### Finding the strain along [100] under uniaxial stress that gives WMoN2 (Pmm2) a chosen Fermi velocity

We look for the strain along [100] under uniaxial stress at which the Fermi velocity of WMoN2 (Pmm2) reaches 5.65 ×10⁵ m/s within 0.01 ×10⁵ m/s, and answer this with LDA calculations in SIESTA 5.4.2. Calculations are possible at -1.5, -0.75, 0, +0.75 and +1.5 % and at no intermediate or further settings.

At 0 %, the first run yields 5.71 ×10⁵ m/s.
To find the direction from a value that is too high, we add a run at -0.75 %, which yields 5.74 ×10⁵ m/s.
A straight line through the two latest results crosses the target near +1.50 %. We therefore calculate at +1.5 %, the nearest setting, and get 5.65 ×10⁵ m/s.
The result meets the target within the tolerance, and the search stops after three runs.